Calculations with PBEsol in Quantum ESPRESSO 7.5 are used to find the biaxial strain in the (0001) plane at which the volume per atom of ZnHgSeS (R3m) comes to 23.286 Å³, within 0.090 Å³. Runs are possible at -3, -1.5, 0, +1.5 and +3 %, and not at any setting in between.

At 0 %, the first run yields 23.738 Å³. It is known that stretching a crystal usually gives it more volume. As the value obtained so far is too high, the search moves to -3 %, and the result there is 22.851 Å³.

The last two results, joined by a straight line, reach the target at about -1.5 %. A run at -1.5 %, the nearest setting, gives 23.292 Å³. This is within the tolerance of the target, so the search ends after three runs.